At which pressure does HfTi2MoN4 (P3m1) have a change in volume per atom of -0.467 %, to within 0.070 %? We address this with PBEsol calculations in VASP. Runs were possible only at the settings 1.5, 3, 4.5 and 6 GPa.

The first run, at 3 GPa, gives -0.966 %. This is too low. One run does not show which direction to go, so a second run is made at 6 GPa. It gives -1.882 %. The last two runs suggest, on a straight line, a setting of about 1.4 GPa. The closest available choice is 1.5 GPa, which gives -0.489 %. The result falls within the tolerance. In total, the search took three runs.